For MgZn3O4 (I-42m), we seek the biaxial strain in the (001) plane that yields a mean nearest-neighbour distance of 1.9830 Å to within 0.0004 Å, by means of AM05 calculations in SIESTA 5.4.2. No settings other than -1.2, 0, +1.2 and +2.4 % were included in the calculations.

Starting at 0 %, we obtain 1.9786 Å. The result to date is too low. It is established that stretching a crystal usually moves its atoms apart, so the search continues with +2.4 %, for which a value of 1.9843 Å is obtained.

The runs at 0 % and +2.4 % lie on either side of the target, so +1.2 % is tried next and yields 1.9822 Å. Neither of the neighbouring settings +1.2 % and +2.4 % reproduces 1.9830 Å within the tolerance, although their results lie on either side of it. The closest value, 1.9822 Å, is that of +1.2 %. A linear estimate between the two places the target at about +1.7 %.